Aim: find the biaxial strain in the (100) plane at which the in-plane stress of TaP (I4_1md) reaches −11.0 GPa, within 1.0 GPa. Calculations with LDA in GPAW answer this. Runs are possible only at -3, -1.5, +1.5 and +3 %.

First run at −1.5 %. Result: −5.5 GPa.

Result so far: too high. From physics, more stretching needs more tensile stress. The search therefore continues with −3 %, which gives −11.1 GPa. This matches −11.0 GPa within the tolerance. The search stops after two runs.